At which share of O replaced by P does the lattice parameter c of SrFeO2 (P4/mmm) reach 4.33 Å, within 0.05 Å? Calculations with PET-OMat-S in UPET 0.3.1 answer this. The calculations can be done at 0, 6.25, 12.5 and 25 % only.

First, a run at 12.5 %. It gives 3.79 Å. This value is too low. With only one run, the direction is open. A second run at 0 % gives 3.46 Å. This moved away from the target. We turn to the other side, at 25 %. The result is 4.36 Å. The result lies within the tolerance. No further runs are needed. Between the runs, the value should equal 4.33 Å at about 24.34 %.